Among 9 crystals that contain aluminium, a crystal with a band gap of 1.47 eV, within 0.10 eV, is sought. Candidates are calculated one after another with r2SCAN, using GPAW 26.7.0. All calculations used structures that had previously been relaxed with PBE. Values of mean atomic mass, already available for each candidate, are as follows.

```json
[
  {"candidate": "Nb3AlCo8 (C2/m)", "mean atomic mass (u)": 64.76},
  {"candidate": "ZnAl2Se4 (spinel)", "mean atomic mass (u)": 62.18},
  {"candidate": "AlIn2N3 (P-3m1)", "mean atomic mass (u)": 49.77},
  {"candidate": "AlInCu2O4 (P2/m)", "mean atomic mass (u)": 41.61},
  {"candidate": "BaLuAl4Ge4 (P2/m)", "mean atomic mass (u)": 71.07},
  {"candidate": "Al5InN6 (P2/m)", "mean atomic mass (u)": 27.81},
  {"candidate": "AlGaCu2O4 (P-3m1)", "mean atomic mass (u)": 35.97},
  {"candidate": "InAlN2 (P4/mmm)", "mean atomic mass (u)": 42.45},
  {"candidate": "Al5InN6 (R3)", "mean atomic mass (u)": 27.81}
]
```

In earlier results for crystals that contain aluminium, the mean atomic masses and band gaps mostly move in opposite directions: a higher mean atomic mass goes with a smaller band gap. The search draws on this. The first crystal taken up is Nb3AlCo8, and its band gap is found to be 0.00 eV. The result lies below the target. Moving to a lower mean atomic mass, the next candidate is AlIn2N3 (49.77 u), which gives 1.38 eV. This crystal is therefore the one sought, and the search ends here.